Target volume per atom for K4Br2O (I4/mmm): search over the share of K replaced by Na

Sought is the share of K replaced by Na at which K4Br2O (I4/mmm) has a volume per atom of 28.36 Å³ (within 0.50 Å³). Calculations with MACE-MPA-0 in MACE 0.3.16 are used for this. Only the settings 0, 25, 50, 75 and 100 % can be used for the runs.

The search is started at 100 %, where 22.41 Å³ results. Too low a value was returned by the first run, made at an extreme setting. This left settings on a single side, of which 75 % was taken next. It gave 25.70 Å³. About 55 % is obtained as a linear estimate from the last two runs. 50 % is the nearest setting available, and 28.70 Å³ is found there. This result is accepted, as it falls within the tolerance of the target. The search required three runs.